At which strain along [100] under uniaxial stress does the volume per atom of ZnWO4 (P2/c) come to 10.601 Å³, within 0.005 Å³? I answered this with LDA calculations in SIESTA 5.4.2. Runs can be done at -1.5, -0.75, 0, +0.75 and +1.5 % and at no other setting.

I began with a run at 0 % and got 10.574 Å³. At this point the result was too low. It is known that stretching a crystal usually gives it more volume, and that told me which side to search on. The next setting was +0.75 %, with a result of 10.598 Å³. Since this lies within the tolerance, no further runs were needed. The search took two runs in total.